## Tuning the mean nearest-neighbour distance of Si (diamond) through the biaxial strain in the (001) plane

The aim of this part of the work was to locate the biaxial strain in the (001) plane for which the mean nearest-neighbour distance of Si (diamond) equals 2.3619 Å within a tolerance of 0.0010 Å. The calculations were carried out with PBEsol in Quantum ESPRESSO. Since runs are possible only at -1, 0, +1 and +2 %, the answer is restricted to these values.

We began at 0 %, where the calculation yields 2.3522 Å.

It is known that stretching a crystal usually moves its atoms apart. As the current result was too low, this pointed to +1 % as the next setting, and the run there gave 2.3617 Å.

With 2.3617 Å at +1 %, the target is met, and the search was completed in two runs.